The aim here is a volume per atom of 18.08 Å³ for NiCuSe2 (P3m1), accurate to 0.05 Å³, and the setting to vary is the biaxial strain in the (0001) plane. All runs use r2SCAN in VASP 6.6.1. The calculations are limited to a fixed set of settings, namely -2, -1, 0, +1 and +2 %, and no values in between are available.

Starting at 0 %, we find 18.33 Å³.

The value so far is too high. Since stretching a crystal usually gives it more volume, the next setting should lie on the side this indicates, and so we take -1 %, which gives 18.11 Å³. The result is close enough to the target of 18.08 Å³, and no further runs are needed.